Among 13 crystals of space group F-43m, we look for one with a density of states near the Fermi level of 1.1 states/eV per atom within 0.1 states/eV per atom, calculating candidates one at a time with PBEsol in FLEUR.

Each candidate's mean atomic mass, already known, is listed in the table.

```json
[
  {"candidate": "LiMgPtSn", "mean atomic mass (u)": 86.3},
  {"candidate": "TaRuW2", "mean atomic mass (u)": 162.4},
  {"candidate": "CoCuAgMo", "mean atomic mass (u)": 81.6},
  {"candidate": "DyLuFe4", "mean atomic mass (u)": 93.5},
  {"candidate": "Li2CuPb", "mean atomic mass (u)": 71.2},
  {"candidate": "LiMgAuSn", "mean atomic mass (u)": 86.7},
  {"candidate": "AlNiAgPt", "mean atomic mass (u)": 97.2},
  {"candidate": "LiMgAgSn", "mean atomic mass (u)": 64.5},
  {"candidate": "CoNi2W", "mean atomic mass (u)": 90.0},
  {"candidate": "Li2InAg", "mean atomic mass (u)": 59.1},
  {"candidate": "Li2InPd", "mean atomic mass (u)": 58.8},
  {"candidate": "MnNiPdGe", "mean atomic mass (u)": 73.2},
  {"candidate": "Ag2HgBi", "mean atomic mass (u)": 156.3}
]
```

Previous results for crystals of space group F-43m link a higher mean atomic mass mostly to a higher density of states near the Fermi level, and the choice is based on this.

1. MnNiPdGe comes first and gives 0.6 states/eV per atom.
2. Since the result is too low, we turn to a higher mean atomic mass and take DyLuFe4 (93.5 u). It gives 3.0 states/eV per atom.
3. Linearly, the last two results point to a mean atomic mass of about 77.4 u. Among the remaining candidates, CoCuAgMo (81.6 u) is closest. It gives 1.1 states/eV per atom.

This is the crystal sought, and the search ends.